### Finding the biaxial strain in the (001) plane that gives Al2GaIn3Sb6 (P-4m2) the density we want

Which biaxial strain in the (001) plane gives Al2GaIn3Sb6 (P-4m2) a density of 5.322 g/cm³, to within 0.010 g/cm³? We find out by calculating with PBEsol in GPAW 26.7.0. We can only run calculations at -2, -1, 0, +1 and +2 %, so those are the settings we have to work with.

Our first try is at 0 %, and it comes out at 5.276 g/cm³. Right now we are too low. Here the physics helps: stretching a crystal usually lowers its density. That points us to -1 %, which gives 5.326 g/cm³. Close enough: the result sits within the tolerance, so the search ends here.